**Exercise: adjusting the strain along [0001] under uniaxial stress to set the minimum direct gap of ZnSiO3 (R32)**

The task is to find the strain along [0001] under uniaxial stress at which ZnSiO3 (R32) has a minimum direct gap of 3.659 eV, within 0.010 eV. The calculations are carried out with PBEsol in Quantum ESPRESSO. Calculations are possible at -3, -2, -1 and 0 %, but not at any setting in between.

The first run, at 0 %, gives 3.633 eV. At the extreme setting the value is too low. With no setting further out to try, the search has to continue on the opposite side, and -2 % is the next candidate. Its result is 3.740 eV. The results at -2 % and 0 % bracket the target. A run at -1 %, in between, gives 3.700 eV. The target of 3.659 eV lies between the results for -1 % and 0 %, which are neighbouring settings, but neither result falls within the tolerance. The closer of the two is 0 %, with 3.633 eV. A straight line between the two results would reach the target at about -0.4 %.